This part of the data set asks at which biaxial strain in the (0001) plane the density of GaAl3N4 (P3m1) reaches 4.058 g/cm³, within 0.005 g/cm³. The answer comes from calculations with PET-MAD-S 1.6 in UPET. The data set contains runs for -1.5, -1, -0.5 and 0 %, and for no other settings.

The first setting tried is -1.5 %, and the result is 4.117 g/cm³. Because stretching a crystal usually lowers its density, a value that is too high tells us which side to search next. The next setting is -0.5 %, with a result of 4.055 g/cm³. This meets the target of 4.058 g/cm³ within the tolerance. The search took two runs in total.